Matching a required maximum gap near the Fermi level among gallium-doped crystals

The task is to find, among 15 gallium-doped crystals, one with a maximum gap near the Fermi level of 1.99 eV within 0.10 eV. Candidates are calculated one by one with PBE in VASP.

From earlier calculations, the candidates have the following values of distance to the site's neighbours:

| candidate | crystal structure | defect | mean distance to neighbours (Å) |
|---|---|---|---|
| Zn2GeSnO6 | R3 | Ga-doped, cell of 40 atoms | 2.020 |
| GeSn3O8 | Cmmm | Ga-doped, cell of 24 atoms | 2.025 |
| Mg3ZnO4 | P4/mmm | Ga-doped, cell of 32 atoms | 2.102 |
| TiO2 | Fd-3m | Ga-doped, cell of 24 atoms | 1.842 |
| Ge3N4 | I-43d | Ga-doped, cell of 28 atoms | 1.927 |
| MgTe | wurtzite | Ga-doped, cell of 36 atoms | 2.854 |
| ZnSiO3 | R32 | Ga-doped, cell of 40 atoms | 2.014 |
| YSc2InN4 | I4/mmm | Ga-doped, cell of 32 atoms | 2.340 |
| SiGeSn2O8 | Cmmm | Ga-doped, cell of 24 atoms | 2.008 |
| Al3InN4 | P-43m | Ga-doped, cell of 32 atoms | 1.973 |
| Sn2SeS3 | Ima2 | Ga-doped, cell of 24 atoms | 2.567 |
| ZnSnO3 | R3c | Ga-doped, cell of 40 atoms | 1.966 |
| Zn2SiSnO6 | R3 | Ga-doped, cell of 40 atoms | 2.085 |
| Si2GeC3 | P3m1 | Ga-doped, cell of 24 atoms | 2.051 |
| ZrHfSi2O8 | I-4 | Ga-doped, cell of 24 atoms | 1.860 |

For gallium-doped crystals, earlier results link a larger distance to the site's neighbours to a smaller maximum gap near the Fermi level in most cases. The choice of the next candidate follows this trend. First comes Ga-doped ZrHfSi2O8. Its maximum gap near the Fermi level is 4.30 eV. This is too high, so the next candidate has a larger distance to the site's neighbours: Ga-doped YSc2InN4, at 2.340 Å. It gives 0.86 eV. By a linear estimate, the target lies at a distance to the site's neighbours of about 2.182 Å. The next candidate is Ga-doped Mg3ZnO4, nearest at 2.102 Å, with a result of 2.01 eV. The result lies within the tolerance, so this crystal is the one sought. The search took three runs.